The aim here is to find the biaxial strain in the (100) plane at which the in-plane stress of MgCoO2 (Cm) reaches 1.898 GPa within 0.200 GPa, using MACE-MPA-0 calculations in MACE. Runs are available at -1, -0.5, +0.5 and +1 % and at no other settings, which means the setting in question can only be one of these.

Starting at -0.5 %, the calculation gives -0.934 GPa. It is known that more stretching needs more tensile stress. With the current value too low, this pointed the search toward +1 %, and the run there gave 1.860 GPa. This lies within the tolerance, so the search ends here after two runs.